Among 9 crystals of space group P2/m that contain copper, we looked for one with a longitudinal speed of sound of 4.7 km/s, within 0.1 km/s. The longitudinal speed of sound was calculated with EAM in LAMMPS, candidate by candidate. We already had the mean atomic mass of all candidates. Here it is.

| candidate | mean atomic mass (u) |
|---|---|
| NiCu2Ag | 73.41 |
| Cu2AgPt | 107.51 |
| Co3Ni4Cu | 59.39 |
| Ni2CuAu5 | 145.72 |
| Fe2CoCu | 58.54 |
| CoCuPt2 | 128.16 |
| Co2CuAg3 | 84.17 |
| NiCu2Au | 95.69 |
| Fe2Ni4CuPt | 75.64 |

The choice followed earlier results for crystals of space group P2/m that contain copper. In these, the longitudinal speed of sound was mostly lower where the mean atomic mass was higher. The first candidate was Ni2CuAu5. Its longitudinal speed of sound came out as 3.5 km/s. This was too low. We picked NiCu2Au, with a lower mean atomic mass of 95.69 u. The result was 3.5 km/s. The value fell short, so we moved to a lower mean atomic mass. Fe2CoCu, at 58.54 u, gave 4.8 km/s. This was the one. It met the target of 4.7 km/s, and the search ended after three runs.